For ZrAs2 (Pnma), the biaxial strain in the (100) plane is sought that gives a density of 7.02 g/cm³, with a tolerance of 0.02 g/cm³. All runs use PET-OMAD-S in UPET. Calculations can be carried out at the following settings only: 0, +1.5, +3 and +4.5 %.

An initial run at 0 % returns 7.16 g/cm³. At this stage the result is too high, and stretching a crystal usually lowers its density. Setting +1.5 % is therefore run next. It gives 7.02 g/cm³. This meets the target of 7.02 g/cm³ within the tolerance, and the search stops here.